Which of the crystals that contain chromium has the formation energy I need

Which of these 11 crystals that contain chromium has a formation energy of −0.304 eV/atom, within 0.070 eV/atom? I calculated the formation energy with PBEsol in Quantum ESPRESSO 7.5, one candidate at a time.

The table below gives the mean nearest-neighbour distance of each candidate, taken from earlier calculations.

| candidate | mean nearest-neighbour distance (Å) |
|---|---|
| NbCrN2 (Pmm2) | 2.0964 |
| TiCrN2 (Imma) | 2.0606 |
| Cr5Mo3 (P4/mmm) | 2.5330 |
| MnCrAsP (P3m1) | 2.3727 |
| Sr3CrN3 (P6_3/m) | 2.1105 |
| LiCr4AsO8 (I-4m2) | 1.9772 |
| CrAlMo (I4mm) | 2.5428 |
| HfTi2CrN4 (Pmmm) | 2.0844 |
| HfNb2CrC4 (R3m) | 2.1794 |
| Cr4CN3 (Cmmm) | 2.0041 |
| VCrO4 (Cmcm) | 1.7501 |

Among crystals that contain chromium, a larger mean nearest-neighbour distance has mostly gone with a higher formation energy in earlier results, so I let that guide which candidate to try. The first candidate is Cr5Mo3, and its formation energy comes out as 0.075 eV/atom. Too high. I moved to MnCrAsP, whose mean nearest-neighbour distance is smaller at 2.3727 Å, and got −0.326 eV/atom. That matches the target of −0.304 eV/atom within the tolerance, so this crystal is the one, found after two runs.